### Target mean nearest-neighbour distance among crystals that contain bismuth

Among 9 crystals that contain bismuth, one with a mean nearest-neighbour distance of 2.8750 Å (tolerance 0.0300 Å) is sought. Each candidate is calculated in turn with PBE in Quantum ESPRESSO 7.5.

The mean atomic mass, already known, is listed for each candidate:

```
candidate           mean atomic mass (u)
K4BiSbO5 (Amm2)                    51.56
LiHf2BiO6 (P4/mmm)                 66.89
BaMnBiP (I4/mmm)                  108.06
Ba2PbBiO6 (C2/m)                   78.68
Hf6AgBi2 (P-62m)                  177.42
Ca3BiN (Pm-3m)                     68.64
Al3BiO6 (Cm)                       38.59
LaBi (CsCl type)                  173.94
CuBiS2 (Pnma)                      84.16
```

Guide: for crystals that contain bismuth, earlier results show a larger mean nearest-neighbour distance mostly where the mean atomic mass is higher.

For Ba2PbBiO6, tried first, the mean nearest-neighbour distance comes out at 2.3107 Å. Too low, hence BaMnBiP, with mean atomic mass 108.06 u, which is higher. It gives 2.8911 Å. This matches 2.8750 Å within the tolerance, so this crystal is the one looked for.